We look among 8 crystals of three elements for one whose Young's modulus is 137.92 GPa, to within 8.00 GPa. Each candidate is calculated separately with SevenNet-l3i5 in SevenNet. From earlier calculations, the mean nearest-neighbour distance of each candidate is already known:

| candidate | mean nearest-neighbour distance (Å) |
|---|---|
| Hf2MnCo (I4mm) | 2.7170 |
| NiAuSn8 (C222) | 2.7626 |
| ZrCuP (P-62m) | 2.5211 |
| TiAl4C4 (P-3m1) | 2.0156 |
| K5AgSe3 (P-62m) | 3.0197 |
| CrAl10W (P312) | 2.7243 |
| Mn2GaB2 (Cmmm) | 2.0218 |
| Mg2SO4 (P2/c) | 1.6510 |

Among crystals of three elements, a larger mean nearest-neighbour distance has mostly gone with a lower Young's modulus in earlier results, so the search uses that.

K5AgSe3 first. Its Young's modulus is 14.30 GPa. Below target. Next is ZrCuP, with a smaller mean nearest-neighbour distance of 2.5211 Å. Result: 121.26 GPa. Too low, so we go to a smaller mean nearest-neighbour distance: Mn2GaB2 (2.0218 Å), which gives 232.37 GPa. After three runs, the search ends without a match. The rule behind the search, together with the results, puts the mean nearest-neighbour distance of the wanted crystal between 2.0218 Å and 2.5211 Å, and no candidate we have not yet tried lies in that interval. The nearest result was for ZrCuP, with 121.26 GPa.